Goal: find the biaxial strain in the (001) plane at which the mean nearest-neighbour distance of Al2In5N7 (C2) reaches 2.0138 Å, within 0.0010 Å. Calculations with PET-OMat-S in UPET 0.3.1. Runs are possible only at -1.6, -0.8, 0, +0.8 and +1.6 %.

Run 1: 0 %, result 2.0254 Å.
Current result: too high. Because stretching a crystal usually moves its atoms apart, -0.8 % is the setting to try next. The run gives 2.0200 Å.
Straight-line estimate: -1.72 %. Next run at -1.6 %, the nearest available, returns 2.0141 Å.
2.0141 Å at -1.6 % is within tolerance. Search closed after three runs.